# Choosing the biaxial strain in the (0001) plane for a set mean nearest-neighbour distance in Si7Ge3 (R3m)

At which biaxial strain in the (0001) plane does the mean nearest-neighbour distance of Si7Ge3 (R3m) reach 2.4049 Å, within 0.0020 Å? Calculations with PBE in VASP answer this. Results can be obtained at -1.5, 0, +1.5 and +3 % only.

A first calculation at 0 % yields 2.3868 Å. So far the value is too low. It is known that stretching a crystal usually moves its atoms apart. This points to +1.5 % as the next setting. The result is 2.4000 Å. The direction was right, but the step was too small. The next run is at +3 % and gives 2.4050 Å. This matches the target of 2.4049 Å within the tolerance. The search stops here. The runs, interpolated, place exactly 2.4049 Å near +2.97 %.